### Screening of films that contain arsenic for a specified electron affinity

To find which of 14 films that contain arsenic reaches an electron affinity of 4.053 eV to within 0.040 eV, candidates were calculated in turn using r2SCAN as implemented in GPAW. All calculations start from geometries that had been relaxed with PBE. The table below lists the candidates together with their band gap, taken from earlier calculations.

<table>
<tr><th>candidate</th><th>crystal structure</th><th>film</th><th>band gap (eV)</th></tr>
<tr><td>AlGaAsN(11-20)</td><td>P3m1</td><td>5.4 Å</td><td>0.8</td></tr>
<tr><td>AlGa5As6(010)</td><td>Cm</td><td>18.3 Å</td><td>1.2</td></tr>
<tr><td>Ga3As2P(010)</td><td>Imm2</td><td>12.0 Å</td><td>1.3</td></tr>
<tr><td>Al3Ga2As2P3(100)</td><td>Imm2</td><td>7.9 Å</td><td>1.6</td></tr>
<tr><td>Al3Ga2As3P2(100)</td><td>Imm2</td><td>8.0 Å</td><td>1.5</td></tr>
<tr><td>GaInAsP(11-20)</td><td>R3m</td><td>6.2 Å</td><td>0.7</td></tr>
<tr><td>Ga5SbAs4(010)</td><td>Cm</td><td>6.2 Å</td><td>0.5</td></tr>
<tr><td>Cd2AsCl(11-20)</td><td>P3m1</td><td>4.5 Å</td><td>2.1</td></tr>
<tr><td>Ga3BiAs2(100)</td><td>I-4m2</td><td>8.5 Å</td><td>0.5</td></tr>
<tr><td>Al5As2P3(100)</td><td>Imm2</td><td>4.0 Å</td><td>2.5</td></tr>
<tr><td>K2PdAs2(100)</td><td>Cmcm</td><td>6.6 Å</td><td>0.8</td></tr>
<tr><td>GaAlAs2(11-20)</td><td>R3m</td><td>10.2 Å</td><td>1.1</td></tr>
<tr><td>Ga2BAs3(100)</td><td>Imm2</td><td>7.6 Å</td><td>0.8</td></tr>
<tr><td>Al2GaAsP2(11-20)</td><td>P3m1</td><td>5.9 Å</td><td>0.7</td></tr>
</table>

Earlier results for films that contain arsenic show that those with a larger band gap mostly have a smaller electron affinity, and this trend guided the choice.

The first candidate is AlGaAsN(11-20), whose electron affinity comes out as 4.581 eV. As the value is above the target, AlGa5As6(010) is chosen next for its larger band gap of 1.2 eV, and it gives 4.061 eV. This crystal is therefore the one that was sought, and the search ended there.